Exercise: at which strain along [010] under uniaxial stress does the minimum direct gap of Mg3Zn2CdO6 (Cm) reach 1.320 eV, within 0.007 eV? We answer this with calculations using PBEsol in VASP. A calculation is possible at -3, -1.5, 0, +1.5 and +3 %, but at no other setting.

We start at +3 %. The result is 1.332 eV. Since the first run sits at the end of the range and gives a value that is too high, only one direction is open. We try +1.5 %. This gives 1.299 eV. The answer is that no available setting works. The target 1.320 eV lies between the results of the neighbours +1.5 % and +3 %, and both are outside the tolerance. The closest is +3 %, giving 1.332 eV. A straight line through the two results reaches the target near +2.5 %.